Finding the share of S replaced by Se that gives SnS2 (Fd-3m) a chosen bulk modulus

At which share of S replaced by Se does the bulk modulus of SnS2 (Fd-3m) reach 47.5 GPa? We allow a tolerance of 0.4 GPa and find the answer with PET-MAD-S 1.6 calculations in UPET 0.3.1. The settings available to us are limited to 0, 25, 50, 87.5 and 100 %, so the search has to stay within these values.

The search starts at 100 %, where the result is 39.2 GPa.

A value that is too low at an extreme setting narrows the search a good deal: only the settings on one side are left. Following this, we move on to 50 %. The calculation gives 42.8 GPa.

That step helped, but the target is still ahead. We continue in the same direction to 25 %, which gives 45.0 GPa.

We are closer now, though not yet there. Continuing the same way to 0 % gives 47.2 GPa.

This is close enough to the target of 47.5 GPa, so the search ends after four runs.